At which strain along [11-20] under uniaxial stress does the density of SiGe3 (P3m1) reach 4.511 g/cm³, within 0.005 g/cm³? PBEsol calculations in GPAW 26.7.0 are used to find out. Runs are available only at 0, +1.2, +2.4 and +3.6 %.

A first calculation at 0 % yields 4.606 g/cm³.

Because stretching a crystal usually lowers its density, a value that is too high calls for a move toward +1.2 %. That run gives 4.575 g/cm³.

A linear estimate from the last two runs puts the target near +3.7 %. The closest setting available is +3.6 %, and it yields 4.511 g/cm³.

The search is complete after three runs, since this value is within the tolerance.

For reference, the runs are listed below in the order performed.

| strain (%) | density (g/cm³) |
|---|---|
| 0 | 4.606 |
| 1.2 | 4.575 |
| 3.6 | 4.511 |